We want the biaxial strain in the (100) plane at which In2Cu2Se3S (C2) has a density of 5.36 g/cm³, to within 0.01 g/cm³. To find it we run PET-MAD-S 1.6 in UPET at several settings. Calculations can be done at 0, +1.5, +3 and +4.5 %, and at no other setting.

Starting point: +1.5 %, which gives 5.43 g/cm³. The value so far is too high. Since stretching a crystal usually lowers its density, the next setting to try is +3 %, which gives 5.40 g/cm³.

A linear estimate from the last two runs points to about +5.0 %. We run at the closest available setting, +4.5 %, and get 5.37 g/cm³. This is close enough to the target of 5.36 g/cm³, and the search stops after three runs.